For ScAl2Ga2N5 (R3m), I want to know at which pressure the lattice parameter a equals 3.158 Å to within 0.003 Å. I run UPET with PET-OMAD-S at a series of settings to find out. Runs are possible only at 0, 2.5, 5 and 10 GPa, so the answer has to come from these settings.

I started at 0 GPa, which gives 3.189 Å.
The value so far was too high. Since pressure usually shortens the lattice parameters, I moved to 2.5 GPa, on the side this points to, and obtained 3.174 Å.
From a straight line through the two most recent points, the target should be near 5.2 GPa. Running at 5 GPa, the closest available setting, gives 3.159 Å.
This result lies within the tolerance, and I ended the search at this point.